Among 11 crystals of space group R-3, we look for a minimum direct gap of 6.0 eV, to within 0.1 eV, running LDA in CP2K for one candidate after another. Geometries come from an earlier relaxation with PBEsol.

Each candidate's mean atomic mass is known in advance and listed below.

```json
[
  {"candidate": "MgSiO3", "mean atomic mass (u)": 20.1},
  {"candidate": "ZnGeO3", "mean atomic mass (u)": 37.2},
  {"candidate": "MgTiO3", "mean atomic mass (u)": 24.0},
  {"candidate": "YCu3S3", "mean atomic mass (u)": 53.7},
  {"candidate": "Y2ScAlO6", "mean atomic mass (u)": 34.6},
  {"candidate": "KBrF6", "mean atomic mass (u)": 29.1},
  {"candidate": "YCu3Te3", "mean atomic mass (u)": 94.6},
  {"candidate": "ScGaBi2O6", "mean atomic mass (u)": 62.9},
  {"candidate": "LaCu3S3", "mean atomic mass (u)": 60.8},
  {"candidate": "MgSnO3", "mean atomic mass (u)": 38.2},
  {"candidate": "ScCu3S3", "mean atomic mass (u)": 47.4}
]
```

For crystals of space group R-3, a higher mean atomic mass has mostly gone with a smaller minimum direct gap in earlier results. The choice is guided by that. First up: MgTiO3, with a minimum direct gap of 3.6 eV. That is too low, so a crystal with a lower mean atomic mass is next: MgSiO3, whose mean atomic mass is 20.1 u. It gives 6.0 eV. This crystal is the one sought, matching 6.0 eV. The search ends after two runs.